Finding the pressure that gives SiCO4 (C2) a chosen lattice parameter b

Calculations with PBEsol, run in VASP 6.6.1, can tell us at which pressure the lattice parameter b of SiCO4 (C2) comes to 4.916 Å, within a tolerance of 0.020 Å. Only the following settings can be computed: 0, 2.5, 5 and 7.5 GPa.

We begin at 7.5 GPa, which gives 4.822 Å. It is known that pressure usually shortens the lattice parameters. Because the result obtained so far is too low, the next run uses 2.5 GPa, and it yields 5.029 Å. Drawing a straight line through the two most recent results points to about 5.2 GPa. We take the closest setting, 5 GPa, and get 4.908 Å. That result lies within the tolerance, and the search ends here, after three runs.

The table below lists every run described above, in the order in which it was carried out.

```
pressure (GPa)	b (Å)
7.5	4.822
2.5	5.029
5	4.908
```